## Tuning the ionisation energy of K2S (antifluorite) through the thickness of a film with (111) faces

This section searches for the thickness of a film with (111) faces at which K2S (antifluorite) has an ionisation energy of 3.119 eV, within 0.004 eV. The runs use PBE in VASP. No values are stored for settings other than 4.3, 8.6, 12.9 and 17.2 Å.

The search opens with a run at 12.9 Å, which gives 3.201 eV. This is too high, and one run does not show which way to go, so a second run follows at 4.3 Å. It gives 3.118 eV. Since this lies within the tolerance of the target, no further runs are needed.